**Finding the pressure that gives MnS (NiAs type) its wanted density of states at the Fermi level**

This search asks at which pressure MnS (NiAs type) reaches a density of states at the Fermi level of 0.128 states/eV per atom, within 0.010 states/eV per atom. VASP 6.6.1 with PBE supplies the values. Only the settings 0, 3, 6 and 9 GPa are available for a run, and the search stays within them.

At 0 GPa, the first calculation yields 0.029 states/eV per atom. The search starts at the end of the available range, but the value there is too low. As a result, every remaining candidate lies on one side, and 3 GPa comes next. It yields 0.093 states/eV per atom. Drawing a straight line through the last two results, we expect the target at about 4.6 GPa. The closest setting we can use is 6 GPa, which yields 0.128 states/eV per atom. The result falls within the tolerance, which completes the search.